This search looks for the biaxial strain in its plane that gives Bi2Te2Se (single layer) a film height of 7.362 Å, with a tolerance of 0.020 Å. All runs use PBEsol in GPAW 26.7.0. Runs are available only at -2, -1, 0, +1 and +2 %.

The search starts at 0 %, which gives 7.206 Å. With the result too low and only one run so far, a second is made at -2 %: 7.364 Å. This is within the tolerance. The search ends after two runs.